**Finding the pressure that gives MgZn2O3 (R3) the wanted band gap**

At which pressure does MgZn2O3 (R3) have a band gap of 1.576 eV? We accept a deviation of 0.010 eV. The calculations use PBEsol in VASP 6.6.1. You can run the calculation at 0, 5, 10 and 15 GPa, but at no other setting.

Run 1 is at 5 GPa. We get 1.502 eV. This falls short of the target. One point is not enough to choose a direction. At 0 GPa we get 1.425 eV.

We draw a straight line through the last two results. It meets the target at about 9.8 GPa. We run at 10 GPa, the closest setting we have, and get 1.573 eV. That meets the target of 1.576 eV. No more runs are needed.